The task is to find, among 12 crystals that contain selenium, a crystal with a Young's modulus of 63 GPa, to within 3 GPa, calculating one candidate at a time with PET-OMAD-S+D3(BJ) in UPET.

Each candidate's volume per atom is already known from earlier calculations, and the table below lists them:

| candidate | structure | volume per atom (Å³) |
|---|---|---|
| Cd2SeS | P-4m2 | 25.590 |
| Cd4TeSe2S | Pmm2 | 27.733 |
| Cd4Se3S | P-43m | 26.410 |
| Mg2SeS | P-4m2 | 23.517 |
| LiGaSeS | P2/c | 16.732 |
| NaInCd2Se4 | I-42m | 28.105 |
| Mo4TeSe4S3 | Cm | 18.354 |
| Cd6SeS5 | P-4m2 | 24.542 |
| Zn5Te2Se2S | Imm2 | 23.064 |
| MoTeSe | Pmma | 20.817 |
| As2Te2Se | R-3m | 24.097 |
| WMoTeSe2S | Pm | 19.377 |

Earlier results for crystals that contain selenium show that a larger volume per atom mostly goes with a lower Young's modulus, and we use that to pick the next candidate.

We start with MoTeSe, and its Young's modulus comes out as 105 GPa.

We're above the target, so we pick Cd2SeS, whose volume per atom of 25.590 Å³ is larger. That gives 39 GPa.

Drawing a straight line through the last two points, the target should sit near a volume per atom of 23.854 Å³. The closest remaining candidate is As2Te2Se, at 24.097 Å³, which gives 65 GPa.

This is the one we wanted, and the search ends after three runs.